### Which share of K replaced by Rb brings K4ZnP2 (R-3m) to the desired mean nearest-neighbour distance

At which share of K replaced by Rb does the mean nearest-neighbour distance of K4ZnP2 (R-3m) reach 2.8103 Å, within 0.0040 Å? To answer this I ran calculations with PBEsol in VASP. Please keep in mind that the runs are restricted to 0, 25, 50, 75 and 100 %.

The calculation at 25 %, the first of the series, gave 2.8447 Å.

This value is too high. As one run does not show which way to go, I tried 0 % next, which gave 2.8112 Å.

With this result the target is met within the tolerance, after two runs.